The question here is which shear strain between [1-100] and [0001] gives TiCr3O6 (R3) a mean nearest-neighbour distance of 1.9899 Å, to within 0.0006 Å. Calculations with PET-OMat-S, run in UPET 0.3.1, are used to answer it. Calculations are available only at the following settings: 0, +1.5, +3 and +4.5 %.

We begin at 0 %, which yields 1.9943 Å. The value obtained at the extreme setting used first is too high. This leaves only the settings on one side to be examined, beginning with +3 %, for which the calculation gives 1.9861 Å. From the last two results a linear estimate of +1.6 % follows. The nearest available setting to this is +1.5 %, which gives 1.9902 Å. The deviation from the target is now within the tolerance. The search therefore ends after three runs.